I looked for the pressure at which the lattice parameter c of Zr2TiO6 (P-3m1) reaches 8.64 Å, within 0.01 Å, by calculating it with rigid-ion Morse in LAMMPS 22 Jul 2025. Only 0, 3, 6 and 12 GPa can be used as settings.

A first run at 3 GPa results in 8.61 Å. The value so far is too low. Since pressure usually shortens the lattice parameters, I moved to 0 GPa, which gave 8.64 Å. This falls within the tolerance, which ends the search after two runs.